The question is which biaxial strain in the (001) plane brings the density of ZrSnPb2O6 (I4mm) to 8.13 g/cm³, within 0.01 g/cm³. Runs with PBE in CP2K 2026.2 are used to find it. Only the settings -0.5, 0, +0.5 and +1 % are accessible in the calculations.

Starting at 0 %, the calculation returns 8.09 g/cm³. It is known that stretching a crystal usually lowers its density. With the current value too low, this fixes the side on which the next setting lies. The run at -0.5 % gave 8.13 g/cm³. This result lies within the tolerance, so the search ends here.